### Finding a crystal with a given effective electron mass among crystals that contain lead

The aim is to find which of 12 crystals that contain lead has an effective electron mass of 0.291 mₑ, within 0.020 mₑ. The effective electron mass is calculated with PBEsol in CP2K, one candidate at a time. Before these calculations, all structures were relaxed with r2SCAN.

The table below gives the band gap of each candidate, taken from earlier calculations.

```
candidate      structure  band gap (eV)
HgPb3S4             P3m1          0.607
HfTiPb3O7           I4mm          1.257
HfPbBi2O6           Pmm2          0.810
ZrTiPb2O6          Fm-3m          2.164
ZnPb3SeS3             Pm          0.813
Pb2SO5              C2/m          3.012
TaInPb2O6           I4/m          2.171
Ag2PbO2         I4_1/amd          0.787
MgPb2TeO6          Fm-3m          2.275
Hg2PbTe2Se            Cm          0.347
Sr2Al3Ge3PbH3         R3          0.391
CdHgPbTe2Se           Cm          0.531
```

Among crystals that contain lead, a larger band gap has mostly gone together with a larger effective electron mass in earlier results, and the search uses this as a guide. Starting with Hg2PbTe2Se, we obtain 0.130 mₑ. As the result falls short of the target, we turn to a crystal with a larger band gap, namely ZnPb3SeS3 (0.813 eV), which yields 0.582 mₑ. A straight line through the last two results puts the target at a band gap of about 0.513 eV. Of the candidates left, CdHgPbTe2Se (0.531 eV) comes nearest, and it gave 0.203 mₑ. Joining the last two results with a straight line points to a band gap of about 0.596 eV. Among those still untried, HgPb3S4 (0.607 eV) is nearest, and its result is 0.170 mₑ. The result for HgPb3S4 moved away from the target, contrary to the rule of thumb, so the band gap is evidently not all that counts. The search continues. Since the last result is too low, HfPbBi2O6 is chosen next for its larger band gap of 0.810 eV. The calculation gives 0.602 mₑ. A straight line through the last two results puts the target at a band gap of about 0.664 eV. Of the crystals left, Ag2PbO2 comes nearest (0.787 eV), and it gives 0.287 mₑ. This crystal meets the requirement, and the search is complete after six runs.